Looking for the right longitudinal speed of sound among crystals of space group Pmmm

Among 10 crystals of space group Pmmm, we calculate the longitudinal speed of sound of one candidate at a time with PET-OMat-S in UPET 0.3.1, looking for one within 0.200 km/s of 8.922 km/s.

The mean nearest-neighbour distance of every candidate is known from previous calculations. Here they are:

| candidate | mean nearest-neighbour distance (Å) |
|---|---|
| Cr3FeC4 | 2.02 |
| SnPb3TeSe2S | 3.05 |
| TiV3O8 | 1.94 |
| Zr5HfN6 | 2.28 |
| VCr3C4 | 2.04 |
| KHf2FeO6 | 2.07 |
| Ti4Al7Pt | 2.77 |
| CuAgPdSn | 2.79 |
| Mn2CoNi5 | 2.50 |
| Mn2Ni5Pd | 2.52 |

The choice is guided by a pattern seen earlier in crystals of space group Pmmm. Those whose mean nearest-neighbour distance is larger mostly have a lower longitudinal speed of sound.

Our first calculation, for CuAgPdSn, gives 3.894 km/s. That falls short of the target, which points to a smaller mean nearest-neighbour distance. The choice is TiV3O8, with a mean nearest-neighbour distance of 1.94 Å, and it comes out at 9.121 km/s. This crystal fits the target of 8.922 km/s, and the search ends here.